This search aimed to find, among 15 crystals that contain indium, one whose maximum zone-centre phonon frequency without LO shift came within 20.0 cm⁻¹ of 388.7 cm⁻¹. Each candidate was calculated in turn with PET-OMat-S using UPET. Values of the bulk modulus for all candidates came from earlier calculations and are shown below.

```
candidate    structure  bulk modulus (GPa)
AlGa2InSb4          Pm                  42
YZr2InN4          Cmmm                 190
YScGaInN4         P2/m                 159
Sc4Al3InN8        C2/m                 199
InNi3AuBi         P3m1                 116
In4Sb2AsP           P1                  43
In6SbAs5          P3m1                  46
AlGa3In2N6          Pm                 148
AlIn3P4          P-43m                  65
Zr2InCoNi         Cmmm                 128
AlGa2In2P5          Cm                  69
AlGaInSb3         P3m1                  42
AlGa2In2Sb5        R3m                  42
AlInSe3       P6_3/mmc                  60
Al4InN5           Immm                 220
```

For crystals that contain indium, a higher bulk modulus had mostly coincided with a higher maximum zone-centre phonon frequency without LO shift in earlier results, so candidates were selected with this in mind.

Starting with AlInSe3, the maximum zone-centre phonon frequency without LO shift was found to be 341.4 cm⁻¹. This was too low, so a crystal with a higher bulk modulus was tried next: AlGa2In2P5, with a bulk modulus of 69 GPa. It gave 407.9 cm⁻¹. This crystal met the target within the tolerance, which concluded the search after two runs.